We are looking among 9 crystals that contain indium for one with a band gap of 1.971 eV, to within 0.090 eV. Each candidate is calculated separately with PBEsol0 in VASP 6.6.1. Keep in mind that the geometries were taken from a PBEsol relaxation done beforehand.

Below is the mean atomic mass of each candidate, known before the search starts.

| candidate | structure | mean atomic mass (u) |
|---|---|---|
| CrIn2O6 | P-31m | 41.96 |
| In2SbAs | P3m1 | 106.58 |
| ScIn3O6 | R3 | 48.54 |
| YScAl2In2N6 | P3m1 | 41.79 |
| ScInSe3 | P6_3/mmc | 79.34 |
| Al2InAsP2 | P3m1 | 50.94 |
| In2SbP | P-4m2 | 95.59 |
| Zn4In2CuAgSe8 | Amm2 | 80.90 |
| Al2GaIn3Sb6 | P-4m2 | 99.89 |

Among crystals that contain indium, a higher mean atomic mass mostly goes with a smaller band gap, according to earlier results. This tells us where to look first. For Al2GaIn3Sb6, the first candidate, the band gap is 1.625 eV. Too low. The next candidate is In2SbP, with a lower mean atomic mass of 95.59 u, and it gives 0.956 eV. This goes against our rule of thumb: In2SbP took us away from the target. So the mean atomic mass is only a rough guide, and the search goes on. To bring the value up we choose a lower mean atomic mass: ScInSe3 has 79.34 u and gives 1.488 eV. The result is below the target. We move to a lower mean atomic mass and pick Al2InAsP2 (50.94 u), which gives 2.007 eV. This is within the tolerance, so the search ends with this crystal after four runs.